Among 10 crystals of space group Pm, one was sought with a band gap of 2.72 eV, within 0.10 eV. The PBEsol calculations, run in VASP 6.6.1, took one candidate at a time. Earlier calculations had already given the mean nearest-neighbour distance of each candidate, as listed below.

| candidate | mean nearest-neighbour distance (Å) |
|---|---|
| La2LuAlO6 | 2.02 |
| VNi2PtSi4 | 2.31 |
| VMnS2O2 | 1.99 |
| NaLaZnCd3P4 | 2.62 |
| Si2Ge11Sn3 | 2.47 |
| Hf2WSiO8 | 1.92 |
| Si2SnN4 | 1.77 |
| Si3Sn3P8 | 2.32 |
| BiSbAsPO8 | 1.71 |
| Sc2GaBN4 | 1.79 |

This rule held for crystals of space group Pm in earlier results: those with a larger mean nearest-neighbour distance mostly had a smaller band gap. It shaped the order of the search.

1. The first candidate was VMnS2O2, with a band gap of 0.00 eV.
2. Since the value was below the target, BiSbAsPO8 was tried next, with a smaller mean nearest-neighbour distance of 1.71 Å. The result was 3.14 eV.
3. According to a linear estimate, the target corresponded to a mean nearest-neighbour distance of about 1.75 Å. The best match left was Si2SnN4, at 1.77 Å, giving 2.13 eV.

The search ended without a match. Judging by the results so far and the rule that had guided the search, the crystal we wanted should have had a mean nearest-neighbour distance between 1.71 Å and 1.77 Å, yet none of the untried candidates fell in that range. The closest result, after three runs, was that of BiSbAsPO8, at 3.14 eV.